The thickness of a film with (001) faces at which the electron affinity of HfO2 (P2_1/c) reaches 3.454 eV, within 0.007 eV, was determined from LDA calculations performed with VASP 6.6.1. All calculations were performed on geometries previously relaxed with r2SCAN. Runs can be performed only at the settings 5.2, 7.9, 10.5 and 13.1 Å, and no intermediate values are accessible.

The search was started at 7.9 Å, where 3.438 eV was found. The first result is below the target, so a second point at 10.5 Å was calculated to find the direction of change. A value of 3.456 eV was obtained. The deviation from the target of 3.454 eV is smaller than the tolerance, and the search was stopped at this point.